Using Quantum ESPRESSO 7.5 and rev-vdW-DF2, the ionisation energy is calculated for candidates from a set of 9 sheets that contain bismuth, one at a time, until a value within 0.03 eV of 5.44 eV is found.

The mean nearest-neighbour distance of each candidate, known from earlier calculations, is listed below.

\begin{tabular}{lrr}
\hline
candidate & form & mean nearest-neighbour distance (Å) \\
\hline
Ge2Bi3SbTe8 & single layer & 3.008 \\
AgBiP2Se6 & 2 layers & 2.350 \\
Bi2Te3 & 2 layers & 3.115 \\
GeSnBi4Te8 & single layer & 3.057 \\
SnBiSbTe4 & single layer & 3.090 \\
GeBi2Te4 & parallel, Te over Bi & 3.040 \\
BiSbTe3 & single layer & 3.071 \\
Bi2S3 & 3 layers & 2.791 \\
Bi2Se3 & 2 layers & 2.915 \\
\hline
\end{tabular}

For sheets that contain bismuth, earlier results indicate that mean nearest-neighbour distance and ionisation energy mostly move in opposite directions: a larger mean nearest-neighbour distance goes with a lower ionisation energy. This relation is used to select candidates.

Starting with SnBiSbTe4, the calculation yields an ionisation energy of 5.18 eV. The value is too low. Bi2Se3, with its smaller mean nearest-neighbour distance of 2.915 Å, is calculated next and yields 5.82 eV. The two most recent results, on a straight line, reach the target at a mean nearest-neighbour distance of approximately 3.019 Å. Calculated next: Ge2Bi3SbTe8 (3.008 Å), with 5.34 eV. The search ends here without a candidate. According to the rule that guided it and the values computed so far, the wanted crystal would have a mean nearest-neighbour distance from 2.915 Å to 3.008 Å, and none of the candidates not yet computed lies in that interval. Of the crystals computed, Ge2Bi3SbTe8 came closest, at 5.34 eV.